Among 9 crystals of space group P4/mmm that contain iodine, I wanted one with a formation energy of 0.18 eV/atom, to within 0.04 eV/atom. The formation energy was calculated with PBE+D3(BJ) in VASP 6.6.1 for one candidate at a time.

The table below gives the mean nearest-neighbour distance of each candidate, taken from earlier calculations.

| candidate | mean nearest-neighbour distance (Å) |
|---|---|
| Na3HI2 | 2.6312 |
| MnI2 | 2.7274 |
| Cs3HI2 | 3.4718 |
| CsPbICl2 | 3.1354 |
| CsPbI2Cl | 3.2372 |
| MgI2 | 2.7795 |
| CoI2 | 2.5809 |
| Rb3HI2 | 3.2682 |
| K3HI2 | 3.0888 |

Earlier results for crystals of space group P4/mmm that contain iodine show that those with a larger mean nearest-neighbour distance mostly have a lower formation energy. I used this to guide the choice.

The first candidate is Rb3HI2, and its formation energy comes out as -1.12 eV/atom.

Since the result is below the target, I picked CoI2, with a smaller mean nearest-neighbour distance of 2.5809 Å. Its result is 0.17 eV/atom.

This crystal is the match, and the search is finished after two runs.